## Which biaxial strain in the (001) plane gives In4As3P (Pmm2) the wanted mean nearest-neighbour distance

Problem: at which biaxial strain in the (001) plane does the mean nearest-neighbour distance of In4As3P (Pmm2) reach 2.599 Å, within 0.002 Å? I answer this with PBEsol calculations in GPAW 26.7.0. I can only carry out calculations at -2.4, -1.2, 0, +1.2 and +2.4 % and at no other setting.

A first run at 0 % yields 2.590 Å. So far the value is too low. From physics, stretching a crystal usually moves its atoms apart. I therefore continue with +1.2 %, and the result is 2.599 Å. That is close enough to the target of 2.599 Å, and I stop.